For MgZn4O5 (I-4), the density depends on the biaxial strain in the (001) plane. This search finds the biaxial strain in the (001) plane that gives a density of 5.093 g/cm³, within 0.005 g/cm³. The calculations are done with PBEsol in VASP. The available settings are limited to -2, -1, 0, +1 and +2 %.

Run one uses 0 %. It yields 5.129 g/cm³. The value so far is too high. Since stretching a crystal usually lowers its density, the next setting is taken from the side this points to. That setting is +1 %. It gives 5.108 g/cm³. The linear estimate through the two latest points is +1.7 %. Rounded to an available setting, this is +2 %. The calculation there gives 5.092 g/cm³. The result matches the target of 5.093 g/cm³ within the tolerance. No further runs are needed.